## CoAg (WC type): finding the strain along [11-20] under uniaxial stress that gives the wanted volume per atom

We look for the strain along [11-20] under uniaxial stress at which the volume per atom of CoAg (WC type) reaches 14.51 Å³, within 0.01 Å³, and answer this with PBE calculations in VASP. At present the workflow accepts just the settings -3, -2, -1 and 0 %.

The first result is 14.62 Å³, at 0 %. The last run leaves the value too high. It is known that stretching a crystal usually gives it more volume. Accordingly, the next run takes -2 %, giving 14.51 Å³. The result matches 14.51 Å³ within the tolerance, and the search stops after two runs.